Using PET-OMat-S in UPET 0.3.1, we go through 13 crystals that contain silicon one at a time, looking for a mean nearest-neighbour distance of 2.3776 Å within 0.0200 Å.

Each candidate's mean atomic mass is known in advance, and the table lists it.

| candidate | structure | mean atomic mass (u) |
|---|---|---|
| AgPdSi2 | Cmcm | 67.62 |
| ZrTaV2Si4 | Pmm2 | 60.80 |
| LaMnRuSi2 | I-4m2 | 70.22 |
| Zr3TiSi4Ge4 | C222 | 60.37 |
| Si5Ge2C3 | Cm | 32.17 |
| TaSi2Ge2C | Imm2 | 65.73 |
| NiIr2Si6 | I4/mmm | 67.96 |
| Si7Ge8C | Cm | 49.35 |
| Ni8SiGe3 | P-6m2 | 59.63 |
| Pd4Pt2SiGe2 | Pm | 109.91 |
| HfSi2C3 | P3m1 | 45.12 |
| Re2SiGe | P2_1 | 118.28 |
| Ti2CoNiSi2 | Pmn2_1 | 44.92 |

For crystals that contain silicon, earlier results suggest a simple rule: a higher mean atomic mass mostly means a larger mean nearest-neighbour distance. We follow it here.

1. We begin with ZrTaV2Si4, which gives 2.5351 Å.
2. Above the target, so we choose Ti2CoNiSi2, whose mean atomic mass of 44.92 u is lower, and obtain 2.3917 Å.

That does it: Ti2CoNiSi2 gives 2.3917 Å, within tolerance, after two runs.